The aim is to find the isotropic strain at which Re (hcp) has a volume per atom of 14.09 Å³, within 0.08 Å³. Method: PBEsol in the unnamed code. Runs are possible only at the following settings: -3, -2.5, -2, -1.5, -1, -0.5, 0, +0.5, +1, +1.5, +2 and +2.5 %.

At -2.5 % the result is 13.49 Å³. -1 % comes next, because a stretched lattice has more volume per atom and the value so far is too low. It gives 14.13 Å³.

This meets the target of 14.09 Å³ within the tolerance, and the search ends after two runs. By interpolation, 14.09 Å³ itself corresponds to about -1.094 %.